Which share of B replaced by Al gives BP (zinc blende) a lattice parameter a of 4.5077 Å, to within 0.0500 Å? Runs with r2SCAN in VASP settle the question. Only the settings 0, 25, 75 and 100 % are available for runs.

A first calculation at 100 % gives 5.4723 Å. The first value is too high, and the setting behind it already lies at the edge of the range. The remaining candidates all lie on one side, and 25 % comes next. It yields 4.7982 Å. The result approaches the target without reaching it, so 0 % comes next and gives 4.5320 Å. The value is within the tolerance, and the search ends after three runs.